Calculations with TASK, performed in VASP, are used to locate the biaxial strain in the (111) plane at which BeSe (zinc blende) has a band gap of 3.590 eV, within 0.020 eV. Relaxation of the crystal structures preceded these calculations and was carried out with HSE06. Calculations are available only at the following settings: -3, -2, -1 and 0 %.

The first run, at 0 %, gives 3.932 eV. With the extreme setting of the first run giving too high a result, every remaining candidate lay on a single side of it. Of these, -1 % was tried next, and the calculation returned 3.834 eV. A linear estimate from the two most recent results points to roughly -3.5 %. The closest setting that can be used is -3 %, and it yields 3.591 eV. That is close enough to the target of 3.590 eV, so the search stops after three runs.